Which biaxial strain in the (0001) plane gives MoN (NiAs type) a volume per atom of 9.71 Å³, within 0.01 Å³? We find out by calculation with PET-OMAD-S in UPET. Runs are available only at -1, -0.5, 0, +0.5 and +1 %.

The first run, at 0 %, gives 9.78 Å³. So far the value is too high. We know that stretching a crystal usually gives it more volume. The search therefore moves to -1 %. The result is 9.65 Å³. A linear estimate from the last two runs points to about -0.54 %. The closest setting we can use is -0.5 %. The result there is 9.71 Å³. This falls within the tolerance. No further runs are needed.